We search 14 films that contain indium for an electron affinity of 4.4 eV, within 0.1 eV, calculating one candidate at a time with r2SCAN in GPAW. For each candidate, the band gap from earlier calculations is given in the table.

| candidate | crystal structure | film | band gap (eV) |
|---|---|---|---|
| AlInO3(10-10) | P6_3/mmc | 8.5 Å | 1.94 |
| LiInSe2(010) | Pna2_1 | 8.4 Å | 2.33 |
| Ga2InAs3(010) | Imm2 | 18.7 Å | 0.96 |
| TaInO4(001) | P2/c | 10.3 Å | 3.29 |
| AlInSbP(11-20) | P3m1 | 8.5 Å | 1.62 |
| GaIn2SbAs2(010) | Cm | 4.3 Å | 1.61 |
| GaInAs2(11-20) | R3m | 12.5 Å | 1.08 |
| AlIn2As3(100) | I-4m2 | 8.4 Å | 1.36 |
| In3AsP2(010) | Imm2 | 6.3 Å | 0.74 |
| InCuSeS(010) | Cc | 4.0 Å | 1.77 |
| In3As2P(100) | I-4m2 | 8.5 Å | 1.25 |
| MgInBr3(001) | Pnma | 7.6 Å | 3.50 |
| Al4InSb4P(100) | I-4 | 19.2 Å | 0.82 |
| AlGaInAs3(11-20) | P3m1 | 6.2 Å | 0.70 |

For films that contain indium, earlier results indicate that the electron affinity is mostly smaller where the band gap is larger. The choice of candidates follows this.

The search begins with TaInO4(001). Its electron affinity is 3.7 eV.

Being below the target, this calls for a smaller band gap. AlInO3(10-10), at 1.94 eV, gives 3.9 eV.

The value is too low, so we turn to Ga2InAs3(010), whose band gap is smaller at 0.96 eV. Its result is 4.2 eV.

The result falls short of the target. The next candidate therefore has a smaller band gap: In3AsP2(010) (0.74 eV), which gives 4.5 eV.

With a result inside the tolerance, this is the crystal sought, found after four runs.